Selecting from crystals of space group R3 by Young's modulus

Among 14 crystals of space group R3, the search is for one with a Young's modulus of 176 GPa within 7 GPa, using SevenNet-0+D3(BJ) calculations in SevenNet, one candidate at a time.

From earlier calculations, the volumes per atom of the candidates are as follows.

| candidate | volume per atom (Å³) |
|---|---|
| KLiBi2O6 | 13.851 |
| Mg2HfSiO6 | 10.055 |
| SrCa2Ga3Ge3H3 | 17.524 |
| Sr2CaGa3Ge3H3 | 18.063 |
| Mg2GeSnO6 | 10.654 |
| KNaNb2O6 | 14.143 |
| AlIn3O6 | 11.786 |
| In6BSb7 | 31.730 |
| ScGa2InO6 | 11.083 |
| Mg2SiSnO6 | 10.121 |
| Sc3BiO6 | 12.626 |
| ScAl2GaO6 | 9.560 |
| Cd2SiGeO6 | 11.037 |
| Lu2AlGaO6 | 11.277 |

Guiding the choice is a trend seen in earlier results for crystals of space group R3, where a larger volume per atom mostly goes with a lower Young's modulus.

Starting with Mg2GeSnO6, the calculation gives 196 GPa.

Too high. Next comes Sc3BiO6, whose volume per atom is larger, at 12.626 Å³, and its result is 157 GPa.

The last two results, joined by a straight line, point to a volume per atom near 11.665 Å³. Next is AlIn3O6, whose volume per atom of 11.786 Å³ is closest, and it gives 175 GPa.

Thus the crystal being looked for is found after three runs.